**Screening of crystals that contain hafnium for band gap**

Which of 9 crystals that contain hafnium has a band gap of 6.426 eV, within 0.200 eV? To answer this, the band gap is calculated for one candidate at a time with HSE06@PBE in GPAW 26.7.0. For the relaxation of the structures, which was done first, PBEsol was used. For all candidates, the mean atomic mass is known already, as listed here.

| candidate | structure | mean atomic mass (u) |
|---|---|---|
| ZrHfSiGeO8 | P2 | 41.54 |
| HfSnO4 | P2_12_12 | 60.20 |
| La4Hf3O12 | R-3 | 67.53 |
| HfCdO3 | R32 | 67.78 |
| SrHfGa2O6 | R32 | 50.16 |
| Zr3HfSe8 | P-43m | 90.33 |
| ZrHf3O8 | Amm2 | 62.89 |
| HfSnN2 | Ima2 | 81.30 |
| CaHf2ZnO4F4 | Cm | 50.20 |

Among crystals that contain hafnium, a higher mean atomic mass has mostly gone with a smaller band gap in earlier results. The choice of candidate follows this.

1. For the first candidate, HfCdO3, the band gap comes out as 3.961 eV.
2. The value is below the target. Moving to a lower mean atomic mass, the search turns to CaHf2ZnO4F4 (50.20 u), which gives 5.923 eV.
3. According to a linear estimate from the last two results, the target corresponds to a mean atomic mass of about 45.69 u. The nearest remaining candidate is ZrHfSiGeO8, at 41.54 u, which yields 6.315 eV.

In total three runs were needed to find the crystal that was looked for.